We sought the biaxial strain in the (0001) plane at which the mean nearest-neighbour distance of ZrHf4C5 (R-3m) reaches 2.282 Å, within 0.001 Å, using PBEsol calculations in VASP. The calculations are limited to -2.25, -1.5, -0.75 and 0 %.

The initial run at 0 % resulted in 2.306 Å.

So far the result is too high. It is known that stretching a crystal usually moves its atoms apart. The search therefore moves to -1.5 %. There the value is 2.290 Å.

A linear estimate from the last two runs places the target near -2.25 %. We used the nearest available setting, -2.25 %, and obtained 2.282 Å.

This meets the tolerance. In total, the search required three runs.

The table that follows reports each run in the order of calculation.

```
strain (%)	mean nearest-neighbour distance (Å)
0	2.306
-1.5	2.290
-2.25	2.282
```